### Finding the biaxial strain in the (001) plane that gives Ba2LaCu3O7 (Pmmm) a chosen density

In this part I wanted to find out at which biaxial strain in the (001) plane the density of Ba2LaCu3O7 (Pmmm) reaches 6.181 g/cm³, within 0.020 g/cm³. To answer this I ran calculations with PBE in VASP. Runs were possible only at -1.5, 0, +1.5 and +3 %, so I had to choose from these values.

I started at 0 % and got 6.399 g/cm³. The value so far was too high. Since stretching a crystal usually lowers its density, I moved to +3 %, which gave 6.177 g/cm³.

Since this lies within the tolerance, I took it as the final result and stopped. Between the runs, the value should pass exactly 6.181 g/cm³ at about +2.95 %, according to an interpolation.